In this part we want to find the biaxial strain in the (100) plane at which the volume per atom of NbCrMo2N4 (P2/m) reaches 9.69 Å³, within 0.03 Å³. To answer this we ran calculations with PBE in Quantum ESPRESSO. Only the settings -1.5, 0, +1.5 and +3 % were possible for the runs.

At 0 %, the result is 9.84 Å³.
Our current value is too high. From physics we expect that stretching a crystal usually gives it more volume. Following that, we chose -1.5 %, and it gave 9.67 Å³.
We stopped here, since this result is within the tolerance. In total the search took two runs.
To hit 9.69 Å³ exactly, interpolation between the runs suggests a setting of about -1.32 %.